**A search for a target volume per atom of GaSe (P-6m2) by adjusting the biaxial strain in the (11-20) plane**

Calculations with PET-MAD-S 1.6+D3(BJ) in UPET are used to find the biaxial strain in the (11-20) plane at which GaSe (P-6m2) has a volume per atom of 23.99 Å³, to within 0.08 Å³. The choice is limited to -2, -1, 0, +1 and +2 %, because runs were possible only at these settings.

At 0 %, the first calculation gives 24.39 Å³. Up to this point the value was too high. It is known that stretching a crystal usually gives it more volume, so the search moved to -1 % and obtained 23.97 Å³. This is within the tolerance, so the search ended after two runs.